Selection of crystals that contain molybdenum by density of states near the Fermi level

For 10 crystals that contain molybdenum, the density of states near the Fermi level is not yet known. The crystal that reaches 0.39 states/eV per atom, within 0.04 states/eV per atom, is located by calculating the candidates successively with OFR2 in VASP. All structures used here were first relaxed with r2SCAN. Known in advance for all candidates is the mean atomic mass, as listed here:

| candidate | mean atomic mass (u) |
|---|---|
| Nb2Mo (I4/mmm) | 94 |
| Nb2Fe3Mo (R-3m) | 75 |
| Ta3WMo2 (P4/mmm) | 153 |
| V2Mo (I4/mmm) | 66 |
| MoB2 (R-3m) | 39 |
| NbIr2Mo5 (P-4m2) | 120 |
| Cr2Mo2C3 (C2/m) | 47 |
| Hf2Mo (I4/mmm) | 151 |
| Nb3Mo (Cmcm) | 94 |
| Nb2Cr3Mo (R-3m) | 73 |

The selection is guided by a trend found earlier for crystals that contain molybdenum: those with a higher mean atomic mass tend to have a higher density of states near the Fermi level. For V2Mo, the first candidate, the calculation yields 1.23 states/eV per atom. Since the value is too high, MoB2 is calculated next, its mean atomic mass (39 u) being lower. The result is 0.31 states/eV per atom. According to a linear estimate, a mean atomic mass of approximately 41 u should meet the target. The nearest of the remaining crystals is Cr2Mo2C3, whose mean atomic mass is 47 u, and the calculation gives 0.69 states/eV per atom. The search ends without a match. From the results so far and the rule that guided the search, the wanted crystal should have a mean atomic mass between 39 u and 47 u. None of the untried candidates falls in that range. The closest result was that of MoB2, at 0.31 states/eV per atom.